Screening crystals that contain cadmium for a target band gap

The task is to identify, among 11 crystals that contain cadmium, a crystal whose band gap equals 0.983 eV within 0.200 eV. Calculations are performed with HSE06@PBE in GPAW for one candidate at a time. The geometries entering the calculations had been obtained earlier by relaxation with PBEsol. Already available for every candidate is the mean atomic mass, listed in the following table.

```
candidate           mean atomic mass (u)
CdPbSe2 (Cm)                         119
Zn2Cd2Se3S (Fmm2)                     78
Cd2Sb2O7 (Fd-3m)                      53
Mg2ZnCdTe4 (Pm)                       92
MgZnCd2F8 (Immm)                      39
Zn5CdTe5S (P3m1)                      92
ZnCd2TeSe2 (Cm)                       96
BaCdC2S2N2Cl2 (Pm)                    44
Mg3CdF8 (C2/m)                        28
Sr5CdO6 (Pmmm)                        54
BaSrCd4As4 (C2/m)                     97
```

For crystals that contain cadmium, earlier results indicate that a higher mean atomic mass mostly comes with a smaller band gap, so the next candidate is picked accordingly. We begin with MgZnCd2F8, and the calculation gives 5.741 eV. This is too high, so the next candidate should have a higher mean atomic mass. We choose ZnCd2TeSe2, whose mean atomic mass is 96 u, and obtain 1.435 eV. The straight line through the last two results hits the target near 102 u in mean atomic mass. Of the crystals left, BaSrCd4As4 is nearest, with 97 u. It comes out at 0.849 eV. This lies within the tolerance around the target of 0.983 eV, so this crystal is the one sought, found after three runs.